## Adjusting the strain along [010] under uniaxial stress to set the transverse strain of In2Ag5Au (C222)

For In2Ag5Au (C222), we searched for the strain along [010] under uniaxial stress yielding a transverse strain of -0.3 % within 0.1 %, with each run calculated at the PBEsol level in VASP 6.6.1. Runs can be carried out only at -1.6, -0.8, +0.8 and +1.6 %, with no intermediate settings.

The search starts at +1.6 % with a result of -0.6 %. So far the value is too low. It is known that a crystal that is stretched in one direction usually shrinks across it, and the search therefore continues with +0.8 %, for which we obtain -0.3 %. The run at +0.8 % gives -0.3 % and thus meets the target, which completes the search after two runs.